# Screening crystals of four elements for a target Debye temperature

Which of 11 crystals of four elements has a Debye temperature of 360.2 K, within 20.0 K? The Debye temperature is calculated for one candidate at a time, with SevenNet-0 in SevenNet. The volume per atom of every candidate is known from earlier calculations. We list them below.

```
candidate   structure  volume per atom (Å³)
Ca2MgAsN       P4/mmm                19.561
Ba2CeRuO6       Fm-3m                15.427
Ca3Ag3As2P      P-62m                21.293
ZrHfAl4C5         R3m                12.049
HfTiCN          I-4m2                11.124
Li2TaBiO6          R3                11.468
GeSnSeS3         Ima2                23.455
TaWMoSi6           Cm                14.045
TaWMoN3            R3                10.676
Na2CrCoO4       P-3m1                10.698
ZnAl4CuO8       F-43m                 9.766
```

We choose candidates using a trend in earlier results for crystals of four elements. In these, the Debye temperature is mostly lower when the volume per atom is larger. Na2CrCoO4 is the first candidate. It gives 448.6 K. Too high. A crystal with a larger volume per atom is next. TaWMoSi6 has 14.045 Å³ and gives 386.0 K. A linear estimate from the last two results gives a volume per atom of about 15.424 Å³. The closest remaining candidate is Ba2CeRuO6, at 15.427 Å³. It gives 368.4 K. This matches the target of 360.2 K. The search stops with this crystal.